# Finding the share of N replaced by As at which PtN2 (Pa-3) reaches a target lattice parameter a

At which share of N replaced by As does the lattice parameter a of PtN2 (Pa-3) come to 4.819 Å, within 0.060 Å? This question is answered here with PET-OMAD-S calculations in UPET 0.3.1. Only the settings 0, 25, 50, 87.5 and 100 % were available for the runs.

At 100 %, the first calculation gives 5.991 Å.

Run one used an end setting and came out too high. That leaves settings on one side only. Next is 87.5 %, which gives 5.879 Å.

Since the last change moved the value the right way but not far enough, I went further to 25 %, where the result is 5.200 Å.

The previous step went the right way without getting far enough, and so the next run at 0 %, further on, gives 4.797 Å.

Since this result lies within the tolerance, the search was complete after four runs.

From interpolation between the runs, the setting that gives exactly 4.819 Å is about 1.4 %.